Finding the biaxial strain in the (001) plane that gives LiGdSO (P4/nmm) a chosen strain normal to the plane

At what biaxial strain in the (001) plane does the strain normal to the plane of LiGdSO (P4/nmm) come to -0.753 %, within 0.070 %? I answered this with MACE-MPA-0 calculations in MACE. Only a fixed set of settings was available for the calculations, namely -1, -0.5, +0.5 and +1 %, so the answer has to be one of these.

The first run, at -1 %, gives 0.748 %. It is known that a crystal that is stretched in a plane usually gets thinner across it. As the result up to this point was too high, this pointed towards -0.5 %, which gave 0.372 %.

The last two runs, joined by a straight line, point to about +1.00 %. At +1 %, the closest setting to that, the value is -0.730 %. This is close enough to -0.753 % to meet the tolerance, and so the search ended.